### Searching crystals of space group C2/m that contain oxygen for a chosen net spin moment per atom

Target: a net spin moment per atom of 0.583 μB, within 0.020 μB. The candidates are 12 crystals of space group C2/m that contain oxygen. We run PBEsol calculations in VASP 6.6.1, one crystal after another. Earlier calculations cover the volume per atom of each candidate. The values are collected in this table.

```
candidate   volume per atom (Å³)
CuCrO2                     10.50
Li3ZnCo2O6                  8.31
CdNi3O4                     9.85
Li3VCo2O6                   8.16
TaFePb2O6                  12.65
HfTi2TaO8                  11.26
HfRuPb2O6                  12.86
NaCrO2                     10.00
La2FeS2O2                  17.80
MnH4Cl2O2                  12.64
ZnFeO2                      9.72
BaMoAs2O8                  15.05
```

Among crystals of space group C2/m that contain oxygen, a larger volume per atom mostly goes with a larger net spin moment per atom. This comes from earlier results. It helps us pick the next candidate.

The first candidate is Li3VCo2O6. Its net spin moment per atom comes out as 0.167 μB. Since the value is too low, we look for a larger volume per atom. HfRuPb2O6 has 12.86 Å³. It gives 0.200 μB. The result is below the target. The next candidate should have a larger volume per atom. We take La2FeS2O2, whose volume per atom is 17.80 Å³, and get 0.571 μB. The result is close enough to the target. So this crystal is the one we wanted.